**Finding the strain along [010] under uniaxial stress that gives AlGa3P2N2 (Cm) a desired volume per atom**

The question addressed here is at which strain along [010] under uniaxial stress the volume per atom of AlGa3P2N2 (Cm) reaches 14.843 Å³, within 0.010 Å³, and it is answered by LDA calculations in SIESTA. Calculations are available only at -2.4, -1.6, -0.8 and 0 %, so the answer can be given only in terms of these settings.

A first calculation at 0 % gives a value of 14.987 Å³. The value obtained so far is too high, and since stretching a crystal usually gives it more volume, the next run was placed at -1.6 %, which gave 14.876 Å³.

A linear estimate based on the last two runs puts the target near -2.08 %. Since the closest setting available is -2.4 %, the run is made there, with a result of 14.822 Å³. Since the target of 14.843 Å³ falls between the results at -2.4 % and -1.6 %, two adjacent settings, and neither is within the tolerance, the search concludes without a match. The nearer of the two is -2.4 %, which gave 14.822 Å³, and a linear interpolation suggests that the target would be reached near -2.09 %.